This entry records a search among 9 crystals that contain titanium for one with a minimum direct gap of 3.05 eV, to within 0.10 eV. Candidates are calculated one after another using HSE06 in the unnamed plane-wave code.

For each candidate, the formation energy is available from earlier work and is summarised here.

| candidate | structure | formation energy (eV/atom) |
|---|---|---|
| TiGeP2O | Cc | −0.7711 |
| Ti2N2O | I4/mmm | −2.1107 |
| TiZnO3 | R-3 | −2.5377 |
| Ba3Zr2TiO9 | P-3m1 | −3.3550 |
| Mg2TiGeSe6 | R3 | −0.8935 |
| Zr2HfTiO8 | Cmm2 | −3.4527 |
| MgTiN2 | P3m1 | −1.2974 |
| Ba3ZrTi2O9 | P-3m1 | −3.2902 |
| TiZnCu2Se2S2 | Fmm2 | −0.8187 |

Among crystals that contain titanium, a higher formation energy has in earlier results mostly gone with a smaller minimum direct gap, and the selection is made accordingly.

1. For Mg2TiGeSe6, the first candidate, the calculation gave 0.60 eV.
2. The value lies below the target. The next calculation was for Ba3ZrTi2O9, which has a lower formation energy (−3.2902 eV/atom), and the result was 3.79 eV.
3. The straight line through the two latest results met the target at a formation energy of about −2.7342 eV/atom, and TiZnO3, at −2.5377 eV/atom, was the nearest candidate left. It gave 4.89 eV.
4. Against expectation, TiZnO3 gave a result further from the target. The formation energy does not account for everything, and the search goes on. As the value is too high, the search moved to a higher formation energy, choosing MgTiN2 (−1.2974 eV/atom). The calculation gave 3.02 eV.

This identifies the crystal in question, and no further candidates were examined.